This search looked for the strain along [001] under uniaxial stress that brought the volume per atom of Si5GeN8 (Pm) to 10.848 Å³, with a tolerance of 0.010 Å³, using PBEsol in VASP. Only the settings -1.2, 0, +1.2 and +2.4 % were available for the runs.

At 0 %, the first run gave 10.773 Å³.

The run left the value too low. As stretching a crystal usually gives it more volume, the setting was moved to +1.2 %, and the result was 10.829 Å³.

The change was in the right direction but too small. A run further on, at +2.4 %, gave 10.884 Å³.

Between the neighbouring settings +1.2 % and +2.4 % the result crossed the target of 10.848 Å³, but neither setting gave a value within the tolerance, so no setting was found. The closest was +1.2 % at 10.829 Å³. On a straight line between the two results, the target was reached at about +1.6 %.